Among 14 films with (110) faces that contain nitrogen, I look for one with a band gap of 3.183 eV, within 0.100 eV, calculating one candidate at a time with r2SCAN in VASP 6.6.1. Earlier calculations give the mean nearest-neighbour distance for each candidate, listed below.

| candidate | crystal structure | film | mean nearest-neighbour distance (Å) |
|---|---|---|---|
| Al2InN3(110) | Cmc2_1 | 4.9 Å | 1.872 |
| ScN(110) | zinc blende | 8.6 Å | 2.059 |
| Si2N2O(110) | Cmc2_1 | 9.4 Å | 1.647 |
| YScInN3(110) | I4mm | 7.0 Å | 2.255 |
| CuSi2N3(110) | Cmc2_1 | 14.2 Å | 1.741 |
| Zr2AsN(110) | P4/mmm | 5.0 Å | 2.305 |
| TiVCN(110) | P4/mmm | 8.3 Å | 2.008 |
| ZrTi2CN2(110) | I4mm | 6.5 Å | 2.101 |
| Nb2VCN2(110) | I4/mmm | 4.3 Å | 2.101 |
| YN(110) | rock salt | 8.6 Å | 2.327 |
| TiMoN(110) | I4_1md | 4.4 Å | 1.960 |
| ScAlN2(110) | P4/mmm | 10.7 Å | 2.081 |
| Sc2Ga3N5(110) | – | 8 Å, Sc at the surface | 2.075 |
| HfTiCN(110) | P4/mmm | 8.8 Å | 2.135 |

The choice follows a trend from earlier results for films with (110) faces that contain nitrogen: a larger mean nearest-neighbour distance mostly comes with a smaller band gap.

1. I start with Zr2AsN(110), which gives 0.000 eV.
2. The value is too low. Next is CuSi2N3(110), with a smaller mean nearest-neighbour distance of 1.741 Å, and it gives 2.344 eV.
3. Since the result lies below the target, I pick Si2N2O(110), whose mean nearest-neighbour distance is smaller at 1.647 Å. It gives 4.215 eV.

I have no untried candidate left in the range that matters. The data and the search rule put the mean nearest-neighbour distance of the wanted crystal between 1.647 Å and 1.741 Å, yet every remaining crystal lies outside that window. CuSi2N3(110) comes closest with 2.344 eV.